**Target formation energy in crystals that contain hafnium**

Goal: find one of 14 crystals that contain hafnium with a formation energy of -2.871 eV/atom, within 0.100 eV/atom. Candidates are calculated one by one with PBE in VASP. For all candidates, the mean atomic mass is known in advance:

| candidate | structure | mean atomic mass (u) |
|---|---|---|
| HfTi2Ta2Si5 | R3m | 77.7 |
| Hf2CoIr3Si4 | C222 | 110.5 |
| HfTiSbP | P6_3mc | 94.8 |
| HfTi3N4 | Cmmm | 47.3 |
| HfCdNi | P-62m | 116.5 |
| BaSrHfNbO6 | F-43m | 59.2 |
| Zr3HfAl4N8 | P-3m1 | 42.0 |
| HfC | zinc blende | 95.3 |
| HfPdSi | Pnma | 104.3 |
| HfTa3O8 | P4/mmm | 70.8 |
| CsHf2InO6 | P4/mmm | 70.1 |
| Hf2TiVS8 | Pm | 59.4 |
| LiYHf2O6 | P4/mmm | 54.9 |
| SrCaZrHfO6 | I-4 | 49.3 |

Earlier results for crystals that contain hafnium show that those with a higher mean atomic mass mostly have a higher formation energy. This guides the choice.

The search begins with HfCdNi, which gives -0.194 eV/atom.

This is too high. So a crystal with a lower mean atomic mass is next: BaSrHfNbO6, with 59.2 u. It gives -3.082 eV/atom.

Linear estimate: a mean atomic mass of about 63.4 u. Nearest remaining candidate: Hf2TiVS8 (59.4 u). Result: -1.137 eV/atom.

After three runs, the search stopped without a hit. The expected range for the mean atomic mass is 59.2 u to 59.4 u. This follows from the results and the rule used to pick candidates. No untried candidate is inside this range. The best result was -3.082 eV/atom, for BaSrHfNbO6.